The question is which biaxial strain in the (11-20) plane brings the density of GaInAsN (P3m1) to 5.833 g/cm³, within 0.007 g/cm³. Runs with MACE-MPA-0 in MACE are used to find it. The search is restricted to -1, -0.5, 0, +0.5 and +1 %, since runs are possible at these settings alone.

The search begins at 0 %, which gives 5.815 g/cm³. The value obtained so far was too low. It is known that stretching a crystal usually lowers its density. The next run therefore used -1 %, on the side this points to. It gave 5.885 g/cm³.

The runs at -1 % and 0 % enclose the target. The intermediate setting -0.5 % gives 5.850 g/cm³. The target of 5.833 g/cm³ is not reached within the tolerance by any available setting. It lies between the results for -0.5 % and 0 %, which are neighbours in the range. The result for -0.5 % is nearer, at 5.850 g/cm³. A linear estimate puts the target at about -0.26 %.